Target: an electron affinity of 4.107 eV for MoSe2 (single layer), within 0.020 eV. The biaxial strain in its plane is varied, and each run is calculated with PBEsol in VASP 6.6.1. Runs can be made at 0, +0.75, +1.5 and +2.25 % and at no other settings.

We start at 0 % and obtain 3.772 eV. With the value of the first run too low at the extreme setting, the search can proceed in one direction only. It continues with +1.5 %, giving 3.999 eV. By linear estimate from the last two runs, the target lies at about +2.21 %. The run at +2.25 %, the nearest setting available, gives 4.109 eV. The result meets the target of 4.107 eV within tolerance, so the search stops here, after three runs.